The search concerns which of 14 crystals that contain oxygen has a minimum direct gap of 5.05 eV to within 0.10 eV. Candidates are evaluated one by one using mBJ in VASP. Prior to these calculations, all structures were relaxed with PBE.

For every candidate, the mean atomic mass is already available and is listed below.

\begin{tabular}{lrr}
\hline
candidate & structure & mean atomic mass (u) \\
\hline
Hf2SiSnO8 & Cmm2 & 52.6 \\
SrTiAl2O6 & I-42m & 28.5 \\
MgGeSn2O6 & R3 & 43.0 \\
K2ZrZnO4 & F-43m & 37.3 \\
Zr2HfTiO8 & Pmm2 & 44.7 \\
HfCd2PbO6 & I4/m & 70.7 \\
LiMg6AlO8 & P4/mmm & 19.2 \\
NbAgWO6 & R3 & 53.4 \\
CaTiO3 & R-3 & 27.2 \\
Sr4As2O & I4/mmm & 73.8 \\
Cd3SiO5 & P4/nmm & 49.5 \\
HfTi2Pb3O9 & P-3m1 & 69.3 \\
LuAl2BiO6 & R3 & 53.4 \\
TiSi2O6 & C2 & 22.2 \\
\hline
\end{tabular}

In previous results for crystals that contain oxygen, the mean atomic mass and the minimum direct gap tend to move in opposite directions, so a higher mean atomic mass is taken to indicate a smaller minimum direct gap when candidates are selected. The first candidate, NbAgWO6, yields a minimum direct gap of 2.06 eV. Since this result is too low, a crystal with a lower mean atomic mass is selected next: LiMg6AlO8, with 19.2 u, which gives 5.82 eV. Taking a straight line through the preceding two results, a mean atomic mass near 26.2 u is predicted. Among the remaining crystals, CaTiO3 (27.2 u) is nearest and yields 4.58 eV. A linear estimate from the last two results puts the target near a mean atomic mass of 24.2 u. The nearest remaining candidate, TiSi2O6, with 22.2 u, yields 4.98 eV. This result is within the tolerance, so this crystal was identified as the one sought.